We are looking for an ionisation energy of 5.094 eV, within 0.060 eV, among 9 sheets that contain bismuth. The ionisation energy is calculated for one crystal at a time, with RPBE+D3 in VASP 6.6.1.

For each candidate, the mean nearest-neighbour distance is known from earlier calculations and is shown in the table.

```
candidate                      form  mean nearest-neighbour distance (Å)
Bi2Te3         parallel, Te over Bi                                3.121
Bi2Te2S                single layer                                3.044
Bi2Sb2Te3Se3           single layer                                2.925
BiSbTeSe2              single layer                                2.925
Bi2Sb2Te3SeS2          single layer                                2.841
LiBiCl4                single layer                                2.705
BiSbTe3                single layer                                3.079
Bi2Sb2Te3S3            single layer                                2.830
AgBiCl4                single layer                                2.755
```

Earlier results for sheets that contain bismuth show that those with a larger mean nearest-neighbour distance mostly have a lower ionisation energy. We use this to guide the choice. The first candidate is Bi2Sb2Te3S3. Its ionisation energy comes out as 5.320 eV. That's above the target. Next is Bi2Sb2Te3Se3, whose mean nearest-neighbour distance is larger at 2.925 Å, and it gives 5.257 eV. Since the result exceeds the target, the next candidate has a larger mean nearest-neighbour distance. This is Bi2Te2S (3.044 Å), which gives 5.388 eV. The result for Bi2Te2S moved away from the target, against the rule of thumb. So the mean nearest-neighbour distance is not all that counts here. Since the result exceeds the target, the next candidate has a larger mean nearest-neighbour distance. This is BiSbTe3 (3.079 Å), which gives 5.090 eV. So this crystal is the one we were looking for.